We want a crystal with a band gap of 2.078 eV, within 0.200 eV, from a list of 12 crystals that contain lutetium. Method: LAK, program: VASP 6.6.1, one candidate per run. The crystal structures were relaxed beforehand with PBEsol.

The candidates with their known mean atomic mass:

```
candidate    structure  mean atomic mass (u)
LuTaO4            P2/c                    70
LuYScAlO6           R3                    43
Lu2ZnS4         spinel                    78
LiLu4InS8        F-43m                    77
LuNbO4           P-4m2                    55
Lu3YO6              R3                    71
LuNi4Sn          F-43m                    88
Lu3PdPt2Bi3       Imm2                   183
Lu2HgS4         spinel                    97
Lu2CdS4         spinel                    84
LuYN2           P4/mmm                    73
Lu2AlGaO6           Cm                    54
```

In earlier results for crystals that contain lutetium, those with a higher mean atomic mass mostly showed a smaller band gap. So we lean on the mean atomic mass when choosing. The first run is LuYScAlO6, giving 5.124 eV. Since the value exceeds the target, the next candidate is Lu2HgS4, whose mean atomic mass is higher at 97 u. Its result is 1.035 eV. Drawing a straight line through the two latest points suggests a mean atomic mass near 83 u. So next is Lu2CdS4 (84 u): 2.025 eV. So this crystal is the one the search was after. Done after three runs.